Screening crystals that contain cobalt by longitudinal speed of sound

Which of 9 crystals that contain cobalt reaches a longitudinal speed of sound of 4.50 km/s, within 0.07 km/s? We answer this with PET-OMat-S in UPET, calculating one candidate at a time.

The table below lists the mean atomic mass of each candidate, which is already known.

| candidate | structure | mean atomic mass (u) |
|---|---|---|
| Mn2CrCo | Pmm2 | 55.2 |
| Co4NiSi10 | C2/m | 38.4 |
| CdCoC2O6 | R-3 | 29.1 |
| Mn2Fe2CoNi | P4mm | 56.5 |
| TiVMnCo | P4mm | 53.2 |
| LaCoNiGe2 | P4/nmm | 80.4 |
| VCo3NiMo | C2 | 63.7 |
| Ga4Co6GeSn3 | C2 | 75.8 |
| MnFe2Co2Ni7 | Pmmm | 57.9 |

Earlier results for crystals that contain cobalt show that those with a higher mean atomic mass mostly have a lower longitudinal speed of sound. This guides the choice among the candidates. The search begins with VCo3NiMo, which gives 5.99 km/s. To bring the value down, the next candidate is LaCoNiGe2, with a higher mean atomic mass of 80.4 u. It gives 4.54 km/s. With this result inside the tolerance, the search is complete.